Search over share of Te replaced by S for a target lattice parameter b in Sc2GeTe3Se (Imm2)

For Sc2GeTe3Se (Imm2), the goal is a lattice parameter b of 5.726 Å within 0.020 Å, and the share of Te replaced by S that gives it is sought through PBEsol calculations in GPAW 26.7.0. Runs are possible at 0, 33.3, 66.7 and 100 % only, so the answer has to be one of these settings.

With the setting at 66.7 %, the first result is 5.519 Å. This is too low, and one run does not show which way to go, so a second run is made at 100 %. It gives 5.275 Å. Linear estimation from the last two runs gives about 38 %. At 33.3 %, the closest setting available, the result is 5.523 Å. The last step went the right way but not far enough, so the next run is at 0 %, further on. It gives 5.723 Å. This is within the tolerance, and the search ends after four runs.